**Adjusting strain along [001] under uniaxial stress to reach a chosen band gap in MgZn4O5 (C2/m)**

Aim of this series: the strain along [001] under uniaxial stress giving MgZn4O5 (C2/m) a band gap of 2.015 eV within 0.004 eV, found from runs with r2SCAN in VASP. We could run the calculations at 0, +0.75, +1.5 and +2.25 %, and at no other settings.

Started at 0 %. Result: 2.068 eV. The first run had used a setting at one end of the range, and its result was too high. Only settings on one side were left, so +0.75 % came next. It gave 2.042 eV. A straight line through the last two runs reached the target at about +1.53 %. The nearest available setting was +1.5 %, which gave 2.013 eV. The result lay within the tolerance, so the search stopped there.